# Screening crystals of space group Imm2 by shear modulus

I look for a shear modulus of 17 GPa, within 3 GPa, among 11 crystals of space group Imm2. Each candidate is calculated separately with PET-MAD-S 1.6 in UPET.

From previous calculations, the candidates have the following mean nearest-neighbour distances:

```
candidate	mean nearest-neighbour distance (Å)
Ba2SiGe3	2.74
Ba2Si3Ge	2.68
In3SbAsP	2.65
Ga3SbAsP	2.46
Al3SbAsP	2.47
In5As3P2	2.59
GaB2P3	2.03
AlGa4P5	2.36
NbVP2	2.44
GeSn3Pb2	2.81
Ga3In2Sb5	2.69
```

For crystals of space group Imm2, I know from earlier results that the shear modulus is mostly lower when the mean nearest-neighbour distance is larger. I pick candidates accordingly.

Ba2SiGe3 comes first. It gives 25 GPa.

Too high. Moving to a larger mean nearest-neighbour distance, the next choice is GeSn3Pb2 (2.81 Å), which yields 17 GPa.

This crystal fits, which ends the search.